Among 14 crystals that contain tantalum, we look for one whose mean nearest-neighbour distance equals 2.45 Å within 0.03 Å. The unnamed code calculates the mean nearest-neighbour distance at the r2SCAN level for one candidate at a time. The mean atomic mass is known beforehand for each candidate:

| candidate | structure | mean atomic mass (u) |
|---|---|---|
| TaAl6W | Cmmm | 65.84 |
| Ta3Au | Pm-3n | 184.95 |
| TaNb3C4 | R-3m | 63.46 |
| Sr2TiTaO6 | P4/mmm | 50.01 |
| TaV6N7 | R-3 | 41.76 |
| TaVMoO8 | Cm | 41.44 |
| Ta2CrWN2 | P4mm | 104.29 |
| TaAl3 | I4/mmm | 65.47 |
| La2TaN3O | Immm | 73.83 |
| LaScTa2O8 | Cm | 56.15 |
| NaLi2TaSe3S | Cm | 60.85 |
| TaTeO | Cmmm | 108.18 |
| Ta2Al3Ir | P6_3/mmc | 105.84 |
| LiTaS3 | R3c | 56.81 |

For crystals that contain tantalum, earlier results link a higher mean atomic mass to a larger mean nearest-neighbour distance in most cases, and the search follows this trend.

We start with TaAl6W, which gives 2.70 Å. Above target. Next comes TaVMoO8, with a lower mean atomic mass (41.44 u), and the result is 1.78 Å. A straight line through the last two results puts the target at a mean atomic mass of about 59.21 u. The closest remaining candidate is NaLi2TaSe3S, at 60.85 u, and it gives 2.44 Å. That result matches the target within the tolerance, and this crystal is the one the search looks for.